Which of these 15 crystals of space group Pmm2 has a maximum zone-centre phonon frequency without LO shift of 167.36 cm⁻¹, within 20.00 cm⁻¹? We calculate the maximum zone-centre phonon frequency without LO shift for one candidate at a time, using PBE in the unnamed plane-wave code. For every candidate, the mean atomic mass is known in advance:

| candidate | mean atomic mass (u) |
|---|---|
| Sr2TiSnO6 | 43.78 |
| SrHgPBr | 99.77 |
| Pb4Te2SeS | 149.38 |
| Ba2TiSnO6 | 53.72 |
| TaNb3P4 | 72.95 |
| TaVSnC | 90.65 |
| Hf3TiSe8 | 101.26 |
| Zr3HfO8 | 48.35 |
| LiZrNbCo | 62.50 |
| Cd4SeS3 | 78.10 |
| TaNb3Sb4 | 118.34 |
| Ca2TiSnO6 | 34.27 |
| VSnPbC | 97.22 |
| Co5Rh | 66.26 |
| Si7Ge | 33.65 |

Earlier results for crystals of space group Pmm2 show that those with a higher mean atomic mass mostly have a lower maximum zone-centre phonon frequency without LO shift. We use this to guide our choice. For Co5Rh, the first one we try, the maximum zone-centre phonon frequency without LO shift is 289.25 cm⁻¹. That is too high, so next we try a crystal with a higher mean atomic mass: TaVSnC, whose mean atomic mass is 90.65 u. It gives 693.46 cm⁻¹. TaVSnC moved us away from the target, which the rule of thumb did not predict. This shows that the mean atomic mass is only part of the story. We continue the search. To bring the value down, we go to a crystal with a higher mean atomic mass: Pb4Te2SeS, at 149.38 u. This gives 160.17 cm⁻¹. So this is the crystal we were looking for, and the search stops here after three runs.